## Matching a required formation energy within crystals that contain hafnium

Which of 13 crystals that contain hafnium has a formation energy of -2.6463 eV/atom, within 0.0900 eV/atom? The formation energy is calculated with PBEsol in GPAW 26.7.0, one candidate at a time.

The mean nearest-neighbour distance of each candidate, known from earlier calculations, is listed below.

```
candidate,mean nearest-neighbour distance (Å)
Hf2Co (antifluorite),2.645
HfSiO4 (I4_1md),1.815
HfAu2 (I4/mmm),2.883
Hf2CoPt3Si4 (C222),2.430
Hf2TlC (P6_3/mmc),2.474
Hf2TiVO8 (Cm),1.890
Ba2Hf2P3I3 (P-6m2),2.882
Hf2TaC3 (P-3m1),2.264
HfTiSi4 (F222),2.579
HfZn4SiO8 (I-4),1.835
HfTaO4 (P4/mmm),2.153
HfTiSiGe (P2_1/m),2.557
Cs4HfTiCl12 (R-3m),2.663
```

Among crystals that contain hafnium, those with a larger mean nearest-neighbour distance have mostly had a higher formation energy in earlier results, and the search uses this.

1. First candidate: HfTiSiGe. Its formation energy comes out as -0.7734 eV/atom.
2. This is too high, so the next candidate has a smaller mean nearest-neighbour distance: Hf2TiVO8, with 1.890 Å. It gives -3.0513 eV/atom.
3. The value lies below the target, so HfTaO4 is chosen for its larger mean nearest-neighbour distance, 2.153 Å. It yields -2.9349 eV/atom.
4. The value falls short of the target, so the next candidate has a larger mean nearest-neighbour distance. Hf2TaC3, at 2.264 Å, gives -0.9201 eV/atom.

The four runs ended without a result for -2.6463 eV/atom. No untried candidate has a mean nearest-neighbour distance between 2.153 Å and 2.264 Å, the range in which the results and the search rule place the wanted crystal. The closest was HfTaO4, with -2.9349 eV/atom.